To find which of 13 crystals of three elements reaches a longitudinal speed of sound of 5.617 km/s within 0.200 km/s, candidates are calculated in turn with vdW-DF3-opt2 in Quantum ESPRESSO.

The mean atomic mass of each candidate is known beforehand and appears in the table below.

```
candidate              mean atomic mass (u)
Zn3CdO4 (Pm-3m)                       46.57
ScAlO3 (R3c)                          23.99
GaAgSe2 (P-4m2)                       83.88
GaInS3 (P6_3/mmc)                     56.14
Y3MgO (Pm-3m)                         61.40
Zn2BeS3 (Imm2)                        39.33
GaAgTe2 (P-4m2)                      108.20
InNiSb (half-Heusler)                 98.42
InNi2Cu (P4/mmm)                      73.94
Ca3SnSe4 (Pm-3m)                      69.35
TiPtGe (half-Heusler)                105.19
La3MgO (Pm-3m)                        91.41
Zr2CN (P4/mmm)                        52.12
```

Previous work on crystals of three elements indicates that a higher mean atomic mass usually accompanies a lower longitudinal speed of sound. This relation helps decide which candidate to try next.

The search starts with ScAlO3. Its calculated longitudinal speed of sound is 8.938 km/s. Since the last result is too high, InNi2Cu is chosen next for its higher mean atomic mass of 73.94 u. The calculation gives 5.087 km/s. Joining the last two results with a straight line points to a mean atomic mass of about 67.07 u. Among those still untried, Ca3SnSe4 (69.35 u) is nearest, and its result is 4.649 km/s. The calculation for Ca3SnSe4 did not follow the rule of thumb, as its result lies further from the target. The mean atomic mass is thus only a rough guide, and the search proceeds. Since the last result is too low, Zr2CN is chosen next for its lower mean atomic mass of 52.12 u. The calculation gives 8.342 km/s. A straight line through the last two results puts the target at a mean atomic mass of about 64.83 u. Of the candidates left, Y3MgO (61.40 u) comes nearest, and it gave 5.489 km/s. The result falls within the tolerance, so this crystal is the one sought, found after five runs.